At what pressure does the lattice parameter a of Y2InN3 (P-3m1) reach 3.362 Å, to within 0.004 Å? We answer this with calculations using PBEsol in the unnamed code. Only the settings 0, 5, 10 and 15 GPa are open to calculation, and no values in between can be tried.

We begin at 0 GPa and obtain 3.417 Å. So far the value is too high. Physics gives a clear hint here: pressure usually shortens the lattice parameters. Following that hint, we move to 5 GPa and obtain 3.388 Å.

A linear estimate from the last two runs puts the target near 9.5 GPa. The nearest setting we can use is 10 GPa, and it gives 3.362 Å. This result lies within the tolerance, which completes the search.

All of these runs are gathered in the table that follows, listed in the order in which they were done.

```
pressure (GPa)	a (Å)
0	3.417
5	3.388
10	3.362
```